**Lattice parameter a of PbS (rock salt) as a function of share of Pb replaced by Cd**

Which share of Pb replaced by Cd brings the lattice parameter a of PbS (rock salt) to 5.863 Å? We accept results within 0.030 Å. Each run is done with the unnamed code at the r2SCAN level. Only the settings 0, 25, 50, 75 and 100 % are available for runs.

Starting point: 100 %. This gives 5.453 Å. The opening run used one end of the settings. Its value is below what we want. Only the settings on one side can help now. With 50 %, the result is 5.732 Å. Drawing a straight line through the last two results gives about 27 %. The next run is at 25 %, the nearest option. The result is 5.860 Å. That is within the tolerance of the target. The search ends here.